### Finding the strain along [001] under uniaxial stress that gives Sr2ZnMoO6 (Fm-3m) a wanted transverse strain

Question: what strain along [001] under uniaxial stress gives Sr2ZnMoO6 (Fm-3m) a transverse strain of 0.3 %, within 0.1 %? Runs at several settings with LDA in SIESTA answer it. The calculations are limited to -2, -1, +1 and +2 %, and no other settings are possible.

Run 1 is at +2 %. It gives -0.6 %.

Current value: too low. Because a crystal that is stretched in one direction usually shrinks across it, the search moves toward -1 %. Result: 0.3 %. That is close enough to the target 0.3 %, and the search ends after two runs.